Setting the transverse strain of HfNbPb2O6 (P4/mmm) by way of the strain along [001] under uniaxial stress

The aim is to find the strain along [001] under uniaxial stress at which HfNbPb2O6 (P4/mmm) has a transverse strain of -0.271 %, to within 0.030 %. The runs use MACE-MPA-0 in MACE. Only a fixed set of settings can be run here: -1, -0.5, +0.5 and +1 %.

The first run, at +0.5 %, gives -0.140 %. The value so far is too high. Since a crystal that is stretched in one direction usually shrinks across it, the next setting to try is +1 %. It gives -0.275 %. This meets the target, and we stop. If exactly -0.271 % is wanted, interpolation between runs points to about +0.985 %.